In this exercise we ask at which strain along [0001] under uniaxial stress the minimum direct gap of BaTiO3 (R3m) reaches 2.922 eV, within 0.020 eV. We answer the question with PBEsol calculations in CP2K. The crystal structures used here had been relaxed beforehand with PBE. For this task, the runs have been set up at -2, -1, 0, +1 and +2 % and at no other settings.

The first calculation, at 0 %, yields 3.023 eV. The value lies above the target. Since one run does not show the direction, we try +1 % next, which gives 3.114 eV. If we draw a straight line through the two most recent results, it meets the target near -1.1 %. We therefore run at -1 %, the closest setting we can use, and get 2.928 eV. This meets the target of 2.922 eV within the tolerance, and the search is complete.